Finding the share of Si replaced by Ge that gives Si (P6_3/mmc) a target lattice parameter c

At which share of Si replaced by Ge does the lattice parameter c of Si (P6_3/mmc) reach 6.268 Å, within 0.010 Å? We answer this with Tersoff calculations in LAMMPS 22 Jul 2025. The available settings are 0, 25, 50, 75 and 100 %, and no others can be used for a run.

We start at 50 % and obtain 6.399 Å.

Too high. With only one point we do not yet know which way to move, so we run at 25 % and get 6.333 Å.

Drawing a straight line through the last two points, we expect the target at about 0 %. At 0 %, the nearest setting we can use, the result is 6.273 Å.

This matches the target of 6.268 Å within the tolerance, so the search stops after three runs.

For reference, all of these runs are collected here in the order they were carried out.

| share replaced (%) | c (Å) |
|---|---|
| 50 | 6.399 |
| 25 | 6.333 |
| 0 | 6.273 |